Finding the biaxial strain in the (0001) plane that gave CoNi3Si4 (R3) a set density

Calculations with PBE in the unnamed plane-wave code were used to find the biaxial strain in the (0001) plane that brought the density of CoNi3Si4 (R3) to 6.39 g/cm³, within 0.01 g/cm³. We could run the calculations at -2, -1, 0, +1 and +2 %, and at no other settings.

First run at -1 %: 6.46 g/cm³. Since the value was too high and stretching a crystal usually lowers its density, the setting was moved to +1 %. That run gave 6.32 g/cm³.

A linear estimate placed the target at about 0.0 %. The run was made at 0 % instead, as the nearest possible setting, and gave 6.39 g/cm³. This result was close enough to the target of 6.39 g/cm³, within the tolerance, and the search was finished.